We look among 11 crystals that contain antimony for one whose effective hole mass equals 1.29 mₑ to within 0.02 mₑ. Each candidate in turn receives an r2SCAN calculation in VASP. We take the crystal structures from relaxations carried out beforehand with PBE+D3(BJ). The starting point is the minimum direct gap of each candidate, which earlier calculations supply as follows.

<table>
<tr><th>candidate</th><th>structure</th><th>minimum direct gap (eV)</th></tr>
<tr><td>AgSbO2</td><td>P4mm</td><td>1.3</td></tr>
<tr><td>Sb2SeSI2</td><td>P2_1/m</td><td>1.6</td></tr>
<tr><td>InSbSe3</td><td>R3m</td><td>0.6</td></tr>
<tr><td>SbAsSe3</td><td>R3m</td><td>0.4</td></tr>
<tr><td>InSb3S6</td><td>R3m</td><td>0.6</td></tr>
<tr><td>Sb4Te3S3</td><td>Cm</td><td>0.4</td></tr>
<tr><td>BiSb3Te2Se4</td><td>Pm</td><td>0.5</td></tr>
<tr><td>SbAsTe2S</td><td>R3m</td><td>0.4</td></tr>
<tr><td>ScSbSe3</td><td>R3m</td><td>1.0</td></tr>
<tr><td>Bi3SbS6</td><td>R3m</td><td>0.7</td></tr>
<tr><td>AlSbTeSe2</td><td>R3m</td><td>0.6</td></tr>
</table>

For crystals that contain antimony, previous results indicate that minimum direct gap and effective hole mass mostly rise together, so that a larger minimum direct gap points to a larger effective hole mass. This serves as a guide in the search.

A first calculation, for AgSbO2, returns 0.70 mₑ. We are below the target and move to Sb2SeSI2, whose minimum direct gap of 1.6 eV is larger. This gives 1.28 mₑ. This crystal matches the target 1.29 mₑ and ends the search after two runs.